## Finding the biaxial strain in the (0001) plane at which LuMn6Sn6 (P6/mmm) reaches a given density

Using MACE and MACE-MPA-0, we sought the biaxial strain in the (0001) plane at which the density of LuMn6Sn6 (P6/mmm) comes to 8.684 g/cm³, with a tolerance of 0.020 g/cm³. The possible settings are -1, 0, +1 and +2 %, and no others.

The run at 0 % comes first and gives 8.535 g/cm³.

The current value is too low. Stretching a crystal usually lowers its density, so -1 % is the next choice, and it gives 8.686 g/cm³.

This lies close enough to the target of 8.684 g/cm³, and the search is complete after two runs.